This memo sets out a search among 12 crystals of three elements for an elastic constant C44 of 86.96 GPa within 5.00 GPa, calculating one candidate at a time with PET-MAD-S 1.6 in UPET.

Earlier calculations give the following values of volume per atom for the candidates.

| candidate | structure | volume per atom (Å³) |
|---|---|---|
| CuAuPt2 | Heusler | 15.235 |
| MgTiO3 | R-3 | 10.222 |
| KTe2Se6 | R-3m | 34.476 |
| Ga4Sb3P | P-43m | 26.532 |
| CaGa2Sb2 | R-3m | 28.031 |
| Si9GeSn6 | R3m | 25.532 |
| TaVSi2 | R-3m | 15.540 |
| Ge4SeS3 | R-3m | 20.521 |
| CdPbS2 | R-3m | 23.268 |
| Ti2MoN3 | P-3m1 | 9.641 |
| Hf3Nb2C5 | I4/mmm | 11.891 |
| BaAlSi | P-6m2 | 27.684 |

The selection draws on earlier results for crystals of three elements, in which a larger volume per atom has mostly been accompanied by a lower elastic constant C44.

1. First candidate: Si9GeSn6, giving an elastic constant C44 of 26.29 GPa.
2. This is below the target, so a crystal with a smaller volume per atom was chosen next: CuAuPt2, whose volume per atom is 15.235 Å³. It gives 57.49 GPa.
3. The value falls short of the target. We therefore moved to MgTiO3, whose volume per atom is smaller at 10.222 Å³, and obtained 83.54 GPa.

This is the crystal sought, and the search ends after three runs.